## Worked example: searching crystals that contain sulfur for a given band gap

Among 15 crystals that contain sulfur, we search for one with a band gap of 0.78 eV within 0.08 eV, calculating each candidate separately with LDA in Quantum ESPRESSO. These values were computed on structures relaxed beforehand with PBEsol. The candidates, with their known mean atomic mass, are:

```
candidate     structure  mean atomic mass (u)
Sn3Se2S            Immm                  91.0
AlFeAs2S6           R3m                  42.5
Cd4Te3S            Pmm2                 108.1
Hg4Se3S              Pm                 133.9
Na3SbS3             R3c                  41.0
MgCdS2            I-42d                  50.2
CaZn2Cd3S6         P3m1                  58.4
Pt4Se3S5             Cm                  98.1
HgS              P6_3mc                 116.3
Zn4Te3S            Pmm2                  84.5
Be3HgSeS3          P3m1                  50.3
Au8S              F-43m                 178.6
La3Y3TaNbS14         P1                  63.9
CoSbS            Pmn2_1                  70.9
Na3AsS3             R3c                  34.3
```

Among crystals that contain sulfur, earlier results show that the band gap is mostly smaller where the mean atomic mass is higher. This rule guides the search. We begin with Na3AsS3 and obtain 2.02 eV. To bring the value down, Pt4Se3S5 is calculated (mean atomic mass 98.1 u, higher): 0.77 eV. Since this crystal meets the target, the search is complete after two runs.